# Setting the volume per atom of Zn9Cd (Amm2) by pressure

This memo records a search for the pressure at which Zn9Cd (Amm2) has a volume per atom of 13.63 Å³, within 0.06 Å³, using PBEsol in Quantum ESPRESSO. Calculations can be carried out for 0, 2.5, 5, 7.5 and 10 GPa only, and at no other setting.

At 5 GPa, the first result is 13.94 Å³.

The current value is too high. Since pressure lowers the volume per atom, the next run uses 7.5 GPa. It gives 13.65 Å³. The result meets the target of 13.63 Å³ within tolerance. The search ends after two runs.